Target: a volume per atom of 16.573 Å³, with a tolerance of 0.300 Å³, from a pool of 9 crystals of space group Pmmm. We calculate candidates one by one with PBE in GPAW. We already have the mean atomic mass of each candidate, shown below.

```
candidate     mean atomic mass (u)
ScVB4                         23.2
HfTaGa4                      106.4
Cs2Sn2Br3Cl3                  84.9
Zr2TiNbSi4                    54.4
Al4NiCu2Ag                    50.2
ScNbB4                        30.2
TiTaSiGe                      82.4
Ti3GeO8                       28.7
ScTaB4                        44.9
```

The choice follows a trend seen for crystals of space group Pmmm. Earlier results show that a higher mean atomic mass mostly comes with a larger volume per atom.

The first candidate is ScVB4, and its volume per atom comes out as 8.816 Å³. Since that is too low, we choose ScTaB4, with a higher mean atomic mass of 44.9 u, and obtain 9.423 Å³. That is too low, so the next pick has a higher mean atomic mass: Zr2TiNbSi4, at 54.4 u. It gives 16.659 Å³. The search stops with this crystal, since it is the one we were looking for.